In this protocol the strain along [001] under uniaxial stress is varied until the volume per atom of Pb6Te2Se3S (Pm), calculated with PBEsol in VASP, matches 29.39 Å³ within 0.03 Å³. The setup permits computations at -3, -1.5, 0, +1.5 and +3 %, and no further settings are included in the series.

Starting at 0 %, we obtain 29.54 Å³. As the current result is too high and stretching a crystal usually gives it more volume, the search continues on the side this indicates, with −1.5 %. That run gives 29.41 Å³. With this value inside the tolerance, the search is complete after two runs.